The search concerns Hf2InC (P6_3/mmc) and asks which biaxial strain in the (0001) plane brings its density to 11.014 g/cm³, within 0.040 g/cm³. The answer is obtained from PBE calculations in VASP 6.6.1. Calculations are available only at 0, +1.5, +3 and +4.5 %.

The search begins at 0 %, where the result is 11.285 g/cm³.

Stretching a crystal usually lowers its density, as is known. As the value so far is too high, the search continues with +1.5 %, which produces 11.034 g/cm³.

The value is thus close enough to the target of 11.014 g/cm³, and the search concludes.